**Selecting among crystals of space group P2 by band gap**

We seek, among 13 crystals of space group P2, a crystal whose band gap equals 3.679 eV to within 0.100 eV, calculating the band gap of each candidate in turn with GPAW using PBEsol. Earlier calculations provide the mean nearest-neighbour distance for every candidate, as summarised below.

\begin{tabular}{lr}
\hline
candidate & mean nearest-neighbour distance (Å) \\
\hline
LaLuTaNbO8 & 1.9789 \\
GeSn3Pb4 & 2.7867 \\
ZrHfSi2O8 & 1.8258 \\
SiGeSnSe6 & 2.3532 \\
TiNbMoSi6 & 2.5330 \\
ScGeSbTe4 & 2.8574 \\
ZrHfTi2O8 & 1.9490 \\
AlCuW2O8 & 1.8714 \\
Hf2TiGeO8 & 1.9344 \\
Sc2TaNbO8 & 1.9441 \\
MgHfTa2O8 & 1.9574 \\
HfTaVSi6 & 2.5396 \\
ZrTiMoSi6 & 2.5521 \\
\hline
\end{tabular}

Earlier results for crystals of space group P2 show that those with a larger mean nearest-neighbour distance mostly have a smaller band gap, and this trend guided the choice of candidates. Beginning with LaLuTaNbO8, one obtains a band gap of 3.545 eV. Since the target is undershot, the next candidate is ZrHfTi2O8, whose mean nearest-neighbour distance is smaller at 1.9490 Å, and it returns 2.806 eV. Contrary to the guiding rule, the result for ZrHfTi2O8 lies further from the target, so factors other than the mean nearest-neighbour distance also play a part. As the result falls short of the target, the search turns to a crystal with a smaller mean nearest-neighbour distance, namely AlCuW2O8 (1.8714 Å), and obtains 0.795 eV. With AlCuW2O8 the search moves away from the target, which indicates that the mean nearest-neighbour distance alone does not decide the outcome. Since the target is undershot, the next candidate is ZrHfSi2O8, whose mean nearest-neighbour distance is smaller at 1.8258 Å, and it returns 3.642 eV. This crystal is therefore the one that was sought, and the search ended there.